The question is which of 12 films that contain oxygen has an electron affinity of 3.2 eV, within 0.1 eV. We calculate the electron affinity one candidate at a time, with WC in SIESTA. The geometry of each crystal comes from an earlier relaxation with PBEsol. The following table lists the band gap for each candidate, taken from earlier calculations.

| candidate | crystal structure | film | band gap (eV) |
|---|---|---|---|
| TaCrO4(100) | Pmn2_1 | 6.1 Å | 0.40 |
| BaLa2HfO6(001) | P2_1/c | 17.4 Å | 3.37 |
| AlInO3(11-20) | R3m | 4.9 Å | 1.18 |
| SiGeO4(110) | C222_1 | 10.0 Å | 3.55 |
| TiCrO4(100) | Pmn2_1 | 4.4 Å | 0.45 |
| Y2ScAlO6(11-20) | P-6m2 | 3.5 Å | 3.79 |
| AlCuO2(11-20) | P6_3/mmc | 4.3 Å | 1.40 |
| ZrHfO4(110) | I4_1/a | 7.1 Å | 3.50 |
| MgTaNbO6(101) | P-42_1m | 8.4 Å | 2.79 |
| Ag2O(111) | Pn-3m | 5.4 Å | 0.77 |
| LiNbO3(001) | C2/c | 14.7 Å | 2.81 |
| TiZnO3(0001) | R-3 | 4.6 Å | 2.87 |

Among films that contain oxygen, a larger band gap has mostly gone with a smaller electron affinity in earlier results. We use this to decide which candidate to try.

For Ag2O(111), the first candidate, the electron affinity is 4.6 eV.

Too high. The next candidate, AlCuO2(11-20), has a larger band gap of 1.40 eV and gives 3.5 eV.

The result exceeds the target. Next comes MgTaNbO6(101), with a larger band gap of 2.79 eV, and it gives 4.7 eV.

Contrary to the rule of thumb, MgTaNbO6(101) took us further from the target. The band gap alone does not decide the outcome, and we carry on. We are above the target, so we move to a larger band gap and take Y2ScAlO6(11-20) (3.79 eV). The result is 2.0 eV.

Treating the last two results as lying on a straight line, we expect the target near a band gap of 3.35 eV. We take BaLa2HfO6(001), whose band gap of 3.37 eV is closest, and get 0.4 eV.

The result for BaLa2HfO6(001) moved away from the target, against the rule of thumb, so the band gap is not all that counts. We continue with the search. We are below the target, so we move to a smaller band gap and take LiNbO3(001) (2.81 eV). The result is 3.1 eV.

So this is the crystal in question, and no further candidates need to be checked.